# NiO2 (single layer): choice of biaxial strain in its plane for a target band gap

Question: which biaxial strain in its plane brings the band gap of NiO2 (single layer) to 1.13 eV, within 0.01 eV? Method: PW91 in GPAW. Calculations can be run at -1.5, 0, +1.5 and +3 % and at no other settings.

At 0 %, the first result is 1.31 eV. The result is too high. With only one point, the direction is unknown. A second run at −1.5 % gives 1.40 eV. By a straight line through the last two results, the target lies at about +3.0 %. +3 % is the nearest setting that can be used. It gives 1.13 eV. The search ends here, after three runs. The result is within the tolerance.